We want the biaxial strain in the (0001) plane at which SiSnC2 (P3m1) has a band gap of 1.20 eV, to within 0.01 eV. The runs below use PBE in VASP 6.6.1. Only the settings -1.6, -0.8, 0, +0.8 and +1.6 % can be used here, so any value in between has to be judged from these runs.

Starting at +1.6 %, we obtain 1.22 eV.

Starting from an extreme setting, the first result was too high. Settings on that side are exhausted by definition, so we move inward to 0 %. The result there is 1.18 eV.

Drawing a straight line through the last two results, the target falls at about +0.80 %. The nearest setting we can use is +0.8 %. It gives 1.20 eV.

That result is close enough to the target, and the search ends.

All of the runs discussed so far are summarised below, in the order in which they were performed.

```
strain (%),band gap (eV)
1.6,1.22
0,1.18
0.8,1.20
```